**On the biaxial strain in the (001) plane required for a prescribed mean nearest-neighbour distance of HfWMo2N4 (C2/m)**

For HfWMo2N4 (C2/m), the biaxial strain in the (001) plane is sought at which the mean nearest-neighbour distance comes to 2.204 Å, with a tolerance of 0.001 Å. The runs are r2SCAN calculations performed in VASP 6.6.1. The set of settings at which runs are possible is limited to 0, +1, +2 and +3 %.

The first run, at +3 %, gives 2.208 Å. The current value is too high. It is known that stretching a crystal usually moves its atoms apart. The search therefore moves to +1 %, which yields 2.195 Å. From a linear estimate based on the last two runs, the target lies at about +2.4 %. The next run is therefore made at +2 %, the nearest available setting, and gives 2.204 Å. Since this is within the tolerance, the search terminates here, having required three runs.